GeSeS (single layer): finding the right biaxial strain in its plane for a target film height

This search looks for the biaxial strain in its plane that brings the film height of GeSeS (single layer) to 2.96 Å (tolerance 0.01 Å). Calculations use PBE+D3(BJ) in VASP 6.6.1. The available settings are limited to -3, -1.5, 0, +1.5 and +3 %, and the answer must be sought among these.

We started at 0 % and got 2.92 Å. That is too low, and one run doesn't show which way to go, so we tried -3 % next. It gives 3.01 Å. Drawing a straight line through the last two points puts the target near -1.3 %. So next is -1.5 %: 2.96 Å. That meets the target: -1.5 % gives 2.96 Å, after three runs.